We want to find which of 11 crystals that contain tellurium has a minimum direct gap of 0.24 eV, within 0.05 eV. We calculate the minimum direct gap for one candidate at a time with HSE06@PBE in GPAW. The crystal structures come from an earlier relaxation with PBE+D3(BJ). The following table gives the mean atomic mass for each candidate, which is known before the search.

```
candidate     structure  mean atomic mass (u)
Mo2TeS3            P3m1                    69
Bi2TeSe2           R-3m                   141
BiSbTe3          Pmc2_1                   143
TeSe5                C2                    87
HgPbTeSe            R3m                   154
Al2GaInTeSe3         Cm                    75
Sb2TeSeS           P2/m                    96
AlGaTe2            P3m1                    88
Sb2Te2Se            R3m                   116
WMo3Te2Se3S3         Pm                    88
Al4Te2SeS            Cm                    59
```

Earlier results show a trend for crystals that contain tellurium. When their mean atomic mass is higher, their minimum direct gap is mostly smaller, so I let this guide the choice.

We start with TeSe5, whose minimum direct gap comes out at 0.65 eV. Since the last value is too high, the next candidate is Sb2Te2Se, with a higher mean atomic mass of 116 u. We obtain 0.24 eV. That is close enough to 0.24 eV, and the search ends with this crystal.